Searching among crystals that contain zinc for a chosen formation energy

Here we search among 13 crystals that contain zinc for a crystal with a formation energy of -0.911 eV/atom, give or take 0.090 eV/atom. Each candidate is calculated separately with r2SCAN in VASP. Before we start, it helps to look at what earlier calculations tell us. The following table gives the volume per atom for each candidate.

| candidate | structure | volume per atom (Å³) |
|---|---|---|
| TiZn2Pt | Heusler | 14.34 |
| Na4MgZnSi2O8 | P1 | 12.50 |
| Zn2PCl | P3m1 | 22.49 |
| Zn2Cu4GeSnSe8 | Amm2 | 22.47 |
| Zn9Cd | Amm2 | 14.96 |
| Zn5SeS4 | Imm2 | 20.15 |
| KZnP | P6_3/mmc | 24.17 |
| Y3Zn2Ag | P-3m1 | 23.08 |
| ZnIn2S4 | spinel | 21.52 |
| Zn2CdWO6 | Imm2 | 15.13 |
| Ca3ZnO4 | R-3m | 12.73 |
| MgZnTe2 | P3m1 | 31.15 |
| MgZn2O3 | Cm | 11.84 |

We can let earlier results guide the search. Among crystals that contain zinc, those with a larger volume per atom have mostly also shown a higher formation energy.

To get started, we calculate Na4MgZnSi2O8 and obtain -2.549 eV/atom. This is too low, so we next try a crystal with a larger volume per atom: Y3Zn2Ag, whose volume per atom is 23.08 Å³. It gives -0.384 eV/atom. Estimate by straight line: volume per atom ≈ 20.50 Å³. Next Zn5SeS4 (20.15 Å³): -0.951 eV/atom. Since this result falls within the tolerance, we have found the crystal that matches -0.911 eV/atom, after three runs.